Selection by elastic constant C11 among crystals that contain platinum

The search concerns which of 11 crystals that contain platinum has an elastic constant C11 of 101.1 GPa to within 10.0 GPa. Candidates are evaluated one by one using PET-OMat-S in UPET. Values of the volume per atom from earlier calculations are given below for all candidates.

```
candidate   structure  volume per atom (Å³)
ZnTlPt2        P4/mmm                  17.2
LiMgPtSn        F-43m                  17.0
Rb4CrPtF12       R-3m                  18.7
FeCo6Pt         Fm-3m                  11.7
CoNi2Pt          R-3m                  12.3
PtSn2        fluorite                  23.4
MnFe2PdPt2     P4/mmm                  14.3
GdZnHgPt        F-43m                  20.6
MnFeNi9Pt        P3m1                  11.5
Co2NiPt        P4/mmm                  12.2
CaHfPt10       P6/mmm                  18.1
```

Earlier results for crystals that contain platinum show that a larger volume per atom mostly goes with a lower elastic constant C11, and this trend is used to guide the choice of candidates. The first candidate, CoNi2Pt, yields an elastic constant C11 of 382.9 GPa. A larger volume per atom is sought next because the value is too high, and GdZnHgPt, with a volume per atom of 20.6 Å³, gives 87.7 GPa. The result lies below the target, and the next candidate is therefore Rb4CrPtF12, whose volume per atom is smaller at 18.7 Å³. A value of 24.5 GPa is obtained. For Rb4CrPtF12, the deviation from the target increases rather than decreases, which shows that the volume per atom is not all that matters. The search proceeds. As the result is too low, LiMgPtSn is calculated next, its volume per atom of 17.0 Å³ being smaller. It yields 100.9 GPa. This result is within the tolerance, so this crystal was identified as the one sought.